Using PBEsol in VASP 6.6.1, we calculated the maximum zone-centre phonon frequency without LO shift of one candidate at a time, looking among 12 crystals of four elements for a value of 445.8 cm⁻¹ within 20.0 cm⁻¹.

The volume per atom of each candidate was already known from earlier calculations and is listed below.

```
candidate   structure  volume per atom (Å³)
NbFeCoSi        F-43m                 12.20
TiPtRuSi2       I-4m2                 14.93
Al8Sb4As3P         C2                 25.55
Al2GaAsP2       I-4m2                 21.14
Cs2SrSnCl6     P4/mmm                 34.68
Mg4HfSiO8       F-43m                 10.47
Sr2NbAlO6       Fm-3m                 11.72
YScGaN3          Imm2                 11.79
NaBiTeSe          R3m                 29.15
KNaTa2O6       P4/mmm                 12.51
GaBSbAs          Pmm2                 20.29
MnAlNiAu         Pmmm                 13.35
```

Earlier data on crystals of four elements showed a larger volume per atom mostly paired with a lower maximum zone-centre phonon frequency without LO shift. The next candidate was chosen with this in mind.

Starting with KNaTa2O6, we found a maximum zone-centre phonon frequency without LO shift of 880.2 cm⁻¹.

The last value exceeded the target, so Al8Sb4As3P, with its larger volume per atom of 25.55 Å³, was calculated next, giving 391.4 cm⁻¹.

Since the value was below the target, the search moved to a smaller volume per atom with Al2GaAsP2, at 21.14 Å³, which gave 437.3 cm⁻¹.

With the value inside the tolerance around the target of 445.8 cm⁻¹, this crystal was the answer, found after three runs.